# The maximum atomic spin moment of HfTaFe4 (P6_3mc) as a function of biaxial strain in the (0001) plane

The goal is a maximum atomic spin moment of 1.552 μB for HfTaFe4 (P6_3mc), within 0.010 μB. We vary the biaxial strain in the (0001) plane and calculate with PBE in VASP. Calculations are available only at -1.5, -0.75, 0, +0.75 and +1.5 %.

The search begins at 0 %, with a result of 1.615 μB. The value lies above the target. A second run, at -0.75 %, gives 1.557 μB and shows the direction. The result lies within the tolerance. The search ends after two runs.